Using VASP with PBEsol, I searched for the share of Ti replaced by Hf at which the maximum atomic spin moment of Ti3CrN4 (P4/mmm) comes to 2.574 μB, within 0.020 μB. The settings we could run are 0, 16.7, 50, 83.3 and 100 %. Nothing in between was computed.

At 0 % the result is 2.137 μB. The value from the first run is too low, and that run used the end setting of the range. So the only settings worth trying are on the opposite side. With 50 % the result is 2.355 μB. The last step went the right way but not far enough, so next is 83.3 %, further on. It gives 2.500 μB. Still short of the target in the right direction, so I continued to 100 % and got 2.574 μB. Good enough. The search ends here, after four runs in total.